**The density across crystals that contain oxygen and the search for a desired value**

Among 11 crystals that contain oxygen, we seek one whose density is 4.4 g/cm³ within 0.2 g/cm³, calculating candidates one by one with PBE in VASP. The mean atomic mass is already known for every candidate and is listed in the following table.

| candidate | mean atomic mass (u) |
|---|---|
| Lu2Si2O (I4/mmm) | 84.4 |
| La2Zr2O (P4/mmm) | 95.3 |
| Ti2TeO (P-3m1) | 59.8 |
| PbO (rock salt) | 111.6 |
| In2Te2O (Imm2) | 100.2 |
| Al2O3 (Pmm2) | 20.4 |
| Sb3O (I4/mmm) | 95.3 |
| LuGe3O (P4mm) | 81.8 |
| Zn4O (R-3m) | 55.5 |
| Ti3PO6 (Fm-3m) | 27.1 |
| Bi2TeO3 (P4/mmm) | 98.9 |

Earlier results for crystals that contain oxygen show that those with a higher mean atomic mass mostly have a higher density, and this guides the choice of candidate.

We begin with PbO, which gives 10.2 g/cm³. Being too high, the result points towards a lower mean atomic mass. The choice falls on Ti3PO6 (27.1 u), which gives 4.5 g/cm³. The result agrees with the target of 4.4 g/cm³ to within the tolerance, so this crystal is the one required.